# NiRuSi2 (P2_1): reaching a target volume per atom by varying the strain along [001] under uniaxial stress

Question: at which strain along [001] under uniaxial stress does the volume per atom of NiRuSi2 (P2_1) reach 12.09 Å³, within 0.01 Å³? Calculations with MACE-MPA-0 in MACE 0.3.16 answer it. Runs are available only at -3, -2, -1 and 0 %.

At 0 %, the first run gives 12.17 Å³.
The value so far is too high. Since stretching a crystal usually gives it more volume, the next setting is −2 %. It gives 12.09 Å³.
This meets the target of 12.09 Å³. No further runs.